We search 12 crystals of space group P2/m for one with a volume per atom of 10.119 Å³, within 0.700 Å³, and calculate each candidate in turn with PET-OMat-S in UPET. The table lists the mean atomic mass of each candidate, which is already known.

| candidate | mean atomic mass (u) |
|---|---|
| Mg5ZnO6 | 24 |
| CoNi2Pt | 93 |
| Zr2HfTiN4 | 58 |
| Mg5Zn | 31 |
| Ti3TaNb2C6 | 49 |
| MnFe2Co | 56 |
| AgW3 | 165 |
| CaY2Se4 | 76 |
| CsRbCdSnI6 | 121 |
| CrFeAs4 | 68 |
| RbMg4ScAs4 | 53 |
| ZrHfNb2O8 | 49 |

Earlier results for crystals of space group P2/m suggest a rule of thumb. If the mean atomic mass is higher, the volume per atom is mostly larger as well, and this steers the search.

For AgW3, the first candidate, we get 16.425 Å³.

Too high, so we pick CsRbCdSnI6, with a lower mean atomic mass of 121 u, and get 45.507 Å³.

Contrary to the rule of thumb, the value for CsRbCdSnI6 lies further off, so the mean atomic mass is not the whole story. We need a lower result, so we take Mg5Zn, with a lower mean atomic mass of 31 u. The calculation gives 21.174 Å³.

Since the value is too high, we try Mg5ZnO6, which has a lower mean atomic mass (24 u). It gives 9.732 Å³.

This crystal meets the target of 10.119 Å³, so the search ends after four runs.